The target is a uniaxial stress of -0.5 GPa for Ti6GaBSb (P-6), within 0.1 GPa, and the setting to find is the strain along [0001] under uniaxial stress. The runs used MACE-MPA-0 in MACE. Settings other than -1, -0.5, +0.5 and +1 % cannot be run.

I started at +0.5 %, which gives 0.5 GPa.

The value so far is too high. Since more stretching needs more tensile stress, the next run was -0.5 %, which gave -0.5 GPa.

The result is within the tolerance. The search is finished after two runs.